**Which of the crystals that contain boron has the wanted density of states near the Fermi level**

This entry searches 10 crystals that contain boron for one with a density of states near the Fermi level of 0.33 states/eV per atom, within 0.01 states/eV per atom. Candidates are calculated one by one with rev-vdW-DF2 in CP2K. Relaxation of the structures was done earlier, with r2SCAN.

The mean atomic mass of each candidate is already known:

| candidate | structure | mean atomic mass (u) |
|---|---|---|
| GaBP2 | P-3m1 | 35.6 |
| ScBP2 | P-3m1 | 29.4 |
| InBP2 | P-3m1 | 46.9 |
| ReB2 | P6_3/mmc | 69.3 |
| IrB2 | P6_3/mmc | 71.3 |
| MoB2 | P6_3/mmc | 39.2 |
| B5As2PN2 | R3m | 26.3 |
| ScBN2 | C2/m | 20.9 |
| TaNb3B4 | Pm-3m | 62.9 |
| OsB2 | P6_3/mmc | 70.6 |

The choice follows a trend seen in earlier results for crystals that contain boron. There, a higher mean atomic mass mostly means a higher density of states near the Fermi level. ReB2 is calculated first. It gives 0.21 states/eV per atom. Too low. Next is a crystal with a higher mean atomic mass, IrB2 at 71.3 u. Result: 0.40 states/eV per atom. This is too high. The next candidate is OsB2, whose mean atomic mass is lower, at 70.6 u. It gives 0.33 states/eV per atom. This is the one that was looked for, with the target of 0.33 states/eV per atom met.